The question addressed here is at which biaxial strain in the (0001) plane the density of WSe2 (P6_3/mmc) equals 9.69 g/cm³ to within 0.02 g/cm³. Calculations with PBE+D3(BJ) in the unnamed plane-wave code are used to answer it. The available runs are restricted to the settings -1, -0.5, 0, +0.5 and +1 %.

At 0 %, the first run yields 9.53 g/cm³. The last value was too low. Because stretching a crystal usually lowers its density, the search continued at -1 %, where the value is 9.69 g/cm³. The result agrees with the target of 9.69 g/cm³ within the tolerance, so no further run is needed.